Matching a chosen basal-plane thermal expansion coefficient at 300 K among crystals of space group P-6m2: a worked exercise

The task is to find, among 12 crystals of space group P-6m2, a crystal with a basal-plane thermal expansion coefficient at 300 K of 5.03 ×10⁻⁶/K, within 0.50 ×10⁻⁶/K. The basal-plane thermal expansion coefficient at 300 K is computed for one candidate after another, using PBEsol in VASP 6.6.1. We already know the shear modulus for every candidate from earlier calculations. They are collected in the following table.

| candidate | shear modulus (GPa) |
|---|---|
| Al2CuIr | 74.1 |
| TiWN2 | 244.0 |
| NiRu3 | 161.3 |
| NiCu3 | 66.2 |
| Ta2VN3 | 253.1 |
| Al3Pt | 30.2 |
| Al2NiCu | 69.0 |
| TiNbC2 | 80.5 |
| NiRh3 | 105.5 |
| NiRu2Mo | 119.9 |
| NiIr3 | 135.3 |
| Au2SnBi | 21.0 |

Earlier results give us a guide for crystals of space group P-6m2. In them, the shear modulus and the basal-plane thermal expansion coefficient at 300 K mostly move in opposite directions. So a higher shear modulus points to a smaller basal-plane thermal expansion coefficient at 300 K.

1. We start with Al2CuIr. The calculation gives 12.28 ×10⁻⁶/K.
2. We are above the target. We therefore move to a higher shear modulus. The candidate NiRu3 has 161.3 GPa and gives 6.38 ×10⁻⁶/K.
3. That value is too high. A higher shear modulus should help, so we try TiWN2 (244.0 GPa). The result is 4.70 ×10⁻⁶/K.

That is close enough to 5.03 ×10⁻⁶/K. This crystal is our answer.